Calculations with PBE, run in VASP, were set up to find the biaxial strain in the (0001) plane at which the volume per atom of Zn2Cd2Te3Se (R3m) reached 29.90 Å³, give or take 0.10 Å³. Only a fixed set of settings was available for the simulations: -3.6, -2.4, -1.2 and 0 %.

The first run, at 0 %, gave 31.19 Å³.

The value so far was too high. Since stretching a crystal usually gives it more volume, the next run used -2.4 %, which gave 30.20 Å³.

A straight line through the last two runs reached the target at about -3.1 %. The nearest available setting was -3.6 %, which gave 29.72 Å³.

Although 29.90 Å³ fell between the values for -3.6 % and -2.4 %, neither was within the tolerance, and no setting lay between them. -3.6 % was the closer, giving 29.72 Å³. A straight-line estimate between the pair placed the target at about -3.2 %.